**Adjustment of strain along [0001] under uniaxial stress to set the band gap of Zn2TeSe (P3m1)**

The strain along [0001] under uniaxial stress is sought at which Zn2TeSe (P3m1) has a band gap of 0.21 eV, with a tolerance of 0.01 eV. Calculations with PBEsol in Elk 10.4.9 decide the question. Before the calculations reported here, each structure was relaxed using PBE. Runs can be performed at 0, +1, +2 and +3 %, and at no other setting.

The search begins at 0 %, where the value obtained is 0.35 eV. With +1 %, the next run gives 0.31 eV. This setting was chosen because the first run, made at the outermost available setting, gave a value above the target, which leaves settings on one side only.

The linear estimate based on the last two runs is +3.5 %. At +3 %, the nearest setting available, the result is 0.22 eV. The tolerance is met, and no further runs are needed. The search took three runs.